# The minimum direct gap of crystals that contain lead: a search for a wanted value

Among 13 crystals that contain lead, we look for one whose minimum direct gap is 1.894 eV, to within 0.100 eV. Each candidate is calculated separately with PBE, using GPAW 26.7.0.

From earlier calculations, the volume per atom of each candidate is already known. The values are listed below.

| candidate | volume per atom (Å³) |
|---|---|
| SnPb2Te4 (Ama2) | 37.15 |
| ZrAl2PbO6 (P4/mmm) | 10.50 |
| Tl2SnPbI6 (P4/mmm) | 49.74 |
| CdPbS2 (R3m) | 30.60 |
| CdPbTeSe (Pmm2) | 38.19 |
| Sc2SnPbO6 (R-3) | 14.47 |
| Si2PbC3 (I-4m2) | 12.84 |
| PbTe (P6_3/mmc) | 43.57 |
| PbClF (half-Heusler) | 24.09 |
| SrLi2PbH6 (P4/mmm) | 10.99 |
| Pb3Te2S (P-3m1) | 32.25 |
| HgPbSeS (P3m1) | 33.52 |
| CdPbTeS (R3m) | 27.50 |

To choose among the candidates, we use a trend seen in earlier results for crystals that contain lead: those with a larger volume per atom mostly show a smaller minimum direct gap.

Our starting candidate is Tl2SnPbI6. Its minimum direct gap turns out to be 0.730 eV.

This is too low, so we turn to a crystal with a smaller volume per atom: SnPb2Te4, whose volume per atom is 37.15 Å³. It gives 0.663 eV.

The result for SnPb2Te4 moved away from the target, against the rule of thumb, so the volume per atom is not all that counts. We continue the search. We are below the target, and a crystal with a smaller volume per atom comes next: PbClF, at 24.09 Å³. Its result is 4.114 eV.

The last two results give a linear estimate. The target should lie at a volume per atom of about 32.49 Å³. Among those left, Pb3Te2S is closest at 32.25 Å³. It yields 0.681 eV.

A linear estimate gives a volume per atom of about 29.37 Å³. Among the remaining candidates, CdPbS2 comes closest at 30.60 Å³. It gives 1.872 eV.

Since this falls within the tolerance, this crystal is the answer, found after five runs.